For Ga3InO6 (Cm), where does the mean nearest-neighbour distance hit 1.916 Å, to within 0.001 Å, as we vary the strain along [001] under uniaxial stress? We find out with PBE in VASP. Now, runs can be done at 0, +0.8, +1.6 and +2.4 %, but not at any other setting.

First we try +0.8 %. That gives 1.913 Å.

What we have so far is too low. Physics helps here: stretching a crystal usually moves its atoms apart. Following that, the next setting is +1.6 %, and it gives 1.916 Å.

So we have hit the target of 1.916 Å within the tolerance, and it took two runs in total.